Goal: the biaxial strain in the (0001) plane at which the density of MoTeSe (R3m) reaches 7.453 g/cm³, within 0.010 g/cm³. Calculations use PBE+D3(BJ) in VASP. The available settings are -1, 0, +1 and +2 %. No others can be run.

The first run is at 0 %. It gives 7.655 g/cm³. Current value: too high. Since stretching a crystal usually lowers its density, the search moves toward +1 %. The run at +1 % gives 7.556 g/cm³. A straight line through the last two runs reaches the target at about +2.0 %. The nearest available setting is +2 %. It gives 7.459 g/cm³. This is within the tolerance. The search ends here.